To find the pressure that brings the lattice parameter c of TiCu2PbO4 (I-4m2) to 11.76 Å within 0.06 Å, a series of PET-OMat-S calculations was run in UPET 0.3.1. Calculations are, however, available only at 0, 5, 10 and 20 GPa, so the answer must be drawn from these settings alone.

Starting at 20 GPa, one obtains 11.21 Å. It is known that pressure usually shortens the lattice parameters. As the result obtained so far is too low, the search moves accordingly to 10 GPa, where the value is 11.79 Å. This falls within the tolerance, and the search concludes after two runs.